**Selecting among crystals of four elements by Young's modulus**

This section follows a search through 11 crystals of four elements for a Young's modulus of 227.0 GPa, with a tolerance of 8.0 GPa, where each candidate was calculated in turn with PET-OMat-S in UPET 0.3.1. The following table gathers the mean nearest-neighbour distance of the candidates, taken from earlier calculations.

```json
[
  {"candidate": "Mg3Cu3SeS5", "structure": "P3m1", "mean nearest-neighbour distance (Å)": 2.34},
  {"candidate": "AlTlAsP", "structure": "Pmm2", "mean nearest-neighbour distance (Å)": 2.49},
  {"candidate": "GaTlAsP", "structure": "P3m1", "mean nearest-neighbour distance (Å)": 2.53},
  {"candidate": "ZrTiSn2S8", "structure": "C2/m", "mean nearest-neighbour distance (Å)": 2.51},
  {"candidate": "Y3ZnTlAs4", "structure": "P-43m", "mean nearest-neighbour distance (Å)": 2.74},
  {"candidate": "Pd7PtSi4Ge4", "structure": "Pm", "mean nearest-neighbour distance (Å)": 2.48},
  {"candidate": "Zr2HfTiN4", "structure": "P4/mmm", "mean nearest-neighbour distance (Å)": 2.26},
  {"candidate": "Sr2TaFeO6", "structure": "P4/mmm", "mean nearest-neighbour distance (Å)": 2.13},
  {"candidate": "MgCdHg3Te5", "structure": "Imm2", "mean nearest-neighbour distance (Å)": 2.86},
  {"candidate": "Ti2MnSnO6", "structure": "R3", "mean nearest-neighbour distance (Å)": 1.97},
  {"candidate": "In2Cu2TeS3", "structure": "C2", "mean nearest-neighbour distance (Å)": 2.41}
]
```

Since earlier results for crystals of four elements mostly pair a larger mean nearest-neighbour distance with a lower Young's modulus, candidates were chosen with this in mind. The first candidate is Y3ZnTlAs4, whose Young's modulus comes out as 17.0 GPa. As the result falls short of the target, Sr2TaFeO6, with a smaller mean nearest-neighbour distance of 2.13 Å, is calculated next and gives 228.9 GPa. The value is close enough to 227.0 GPa to identify this crystal as the one sought, after two runs.